At which pressure does the volume per atom of Ni (I4/mmm) come to 10.04 Å³, within 0.02 Å³? This is determined here by calculations with LDA, carried out in Quantum ESPRESSO. Runs can be performed at 0, 2, 4 and 8 GPa, and at no settings in between.

The first run, at 0 GPa, gives 10.13 Å³. At this point the result is too high. It is known that pressure lowers the volume per atom. This points the search toward 2 GPa, where the value is 10.05 Å³. That value is close enough to the target of 10.04 Å³, and no further runs are needed.